# Band gap among crystals that contain sulfur

We have 10 crystals that contain sulfur. We want one whose band gap is 3.57 eV, give or take 0.10 eV. Candidates are calculated one by one with HSE06 in PySCF. Before these calculations, each crystal structure had been relaxed with r2SCAN. The mean atomic mass is already known for every candidate. It is listed below.

```
candidate         mean atomic mass (u)
CsAu3S2 (P-3m1)                 131.32
Cd4Te2SeS (Pm)                  101.98
Pb4TeSeS2 (Fmm2)                137.44
CaS (rock salt)                  36.07
Pb4SeS3 (Pmmm)                  125.49
Au2S (Pn-3m)                    142.00
Cd2HgS3 (P3m1)                   86.93
Hg2SeS (P-4m2)                  128.05
CsLi3S2 (P-3m1)                  36.31
BaS (rock salt)                  84.70
```

We use a rule from earlier results for crystals that contain sulfur. A higher mean atomic mass usually comes with a smaller band gap. This guides the choice.

1. Start with CsAu3S2. The calculated band gap is 2.50 eV.
2. Too low. The next candidate should have a lower mean atomic mass. We take Cd4Te2SeS (101.98 u), which gives 0.71 eV.
3. This goes the wrong way. Cd4Te2SeS breaks the rule of thumb, which shows that the mean atomic mass alone does not decide. The search continues. A lower mean atomic mass should bring the value up. So we try CaS, at 36.07 u. The result is 3.61 eV.

That matches 3.57 eV. The search ends after three runs.